Among 8 films with (101) faces that contain silver, one with a density of states near the Fermi level of 0.269 states/eV per atom within 0.030 states/eV per atom is the goal. We compute the density of states near the Fermi level candidate by candidate with r2SCAN in the unnamed plane-wave code.

The table below collects the mean nearest-neighbour distance of every candidate, taken from earlier calculations.

```
candidate     crystal structure                    film  mean nearest-neighbour distance (Å)
Th4CuAg(101)                  –  9 Å, Ag at the surface                               2.9593
Cu2Ag3(101)              P4/nmm                   5.6 Å                               2.6251
In2Ag(101)               I4/mcm                   6.7 Å                               2.8399
Th2Ag(101)               I4/mcm                   9.1 Å                               3.0824
Zr4AgAu(101)             P4/mmm                  12.5 Å                               2.9683
Th4AgHg(101)                  –  9 Å, Hg at the surface                               3.0960
Th4ZnAg(101)                  –  9 Å, Zn at the surface                               3.0477
Th4AgAu(101)                  –  9 Å, Au at the surface                               3.0645
```

For films with (101) faces that contain silver, earlier results link a larger mean nearest-neighbour distance to a higher density of states near the Fermi level in most cases, and the search relies on this link. We begin with In2Ag(101) and obtain 0.458 states/eV per atom. To bring the result down, the next candidate is Cu2Ag3(101), whose mean nearest-neighbour distance of 2.6251 Å is smaller. It gives 0.273 states/eV per atom. With this result, the search has found the crystal it looks for.